The Fermi velocity of NiCu (WC type) is to be brought to 3.381 ×10⁵ m/s, within 0.008 ×10⁵ m/s, by choosing the pressure. Calculations use PBE in VASP. Only the settings 0, 2.5, 5 and 7.5 GPa are available for calculation.

At 7.5 GPa, the first run yields 3.486 ×10⁵ m/s.

At the starting setting, which lies at one end of the range, the value came out too high. All remaining candidates lie on one side of this setting. Of these, 5 GPa was run next. Its result is 3.435 ×10⁵ m/s.

A linear estimate from the last two runs places the target near 2.4 GPa. The run at 2.5 GPa, the nearest available setting, gives 3.382 ×10⁵ m/s.

The target is met within the tolerance. The search ends with this run.